The question is at which biaxial strain in the (0001) plane the strain normal to the plane of HfSeS (P3m1) reaches -0.186 %, within 0.040 %, and PBE+D3(BJ) calculations in VASP are used to find it. The calculations can only be done at -1, -0.5, +0.5 and +1 %, not at values in between.

A first calculation at +1 % comes out at -0.404 %.

At this point the result is too low. We know that a crystal that is stretched in a plane usually gets thinner across it, so the search moves to +0.5 %, and that run gives -0.198 %. That is within the tolerance of the target, so the search stops here.